Of 12 crystals of space group I-42m, I want the one whose elastic constant C11 is 206.48 GPa, within 1.00 GPa. Calculations with PET-MAD-S 1.6 in UPET 0.3.1 are done for one candidate at a time. For each candidate, the table below lists the volume per atom from earlier calculations.

```
candidate   volume per atom (Å³)
TaCu3S4                     18.6
Na2SrSnS4                   25.4
BeAg2SnS4                   21.2
BeAg2PbS4                   22.0
Cu2HgSbS4                   21.9
BeAg2GeS4                   19.8
Cu2ZnSnS4                   19.9
ScAlIn2N4                   13.9
Ga4GeSb2Se                  26.4
TiZnCu2Se4                  21.9
KMg2GaS4                    23.4
Al4GeSb2Se                  26.5
```

For crystals of space group I-42m, earlier results suggest that a larger volume per atom mostly goes with a lower elastic constant C11, and the choice of candidates follows this.

The first candidate is KMg2GaS4, and its elastic constant C11 comes out as 99.10 GPa. The value falls short, so I move to ScAlIn2N4, where the volume per atom is smaller (13.9 Å³). It gives 206.75 GPa. The search ends with ScAlIn2N4, which gives 206.75 GPa, close enough to 206.48 GPa, after two runs.